# Choosing share of S replaced by Se to set the density of Rb4MoS4 (P-43m)

The aim is to find the share of S replaced by Se at which Rb4MoS4 (P-43m) has a density of 3.20 g/cm³, to within 0.03 g/cm³. I use PBE in VASP. The settings I can compute are limited to 0, 25, 50, 75 and 100 %.

My first run is at 0 %. It gives 3.04 g/cm³. My first run used the setting at one end of the range, and its result came out too low. That leaves only settings on one side, so I ran 50 % next, which gives 3.34 g/cm³. From a straight line through the last two points, the target lies at roughly 27 %. I use 25 % and get 3.19 g/cm³. The value is close enough to 3.20 g/cm³, so I end the search after three runs.